Finding the biaxial strain in the (001) plane that gives ZnTe (zinc blende) a chosen mean nearest-neighbour distance

In this part I wanted to find out at which biaxial strain in the (001) plane the mean nearest-neighbour distance of ZnTe (zinc blende) reaches 2.634 Å, within 0.001 Å. To answer this I ran calculations with PET-MAD-S 1.6 in UPET. Runs were possible only at -1.5, -1, -0.5 and 0 %, so I had to choose from these values.

I began with a run at 0 %, which gave 2.646 Å. The value so far was too high. Since stretching a crystal usually moves its atoms apart, I moved to −1 %, which gave 2.638 Å.

Using the last two runs for a linear estimate, I expected the target at roughly −1.50 %. At −1.5 %, the closest setting I had, the result was 2.634 Å. The result is within the tolerance, which ended the search after three runs.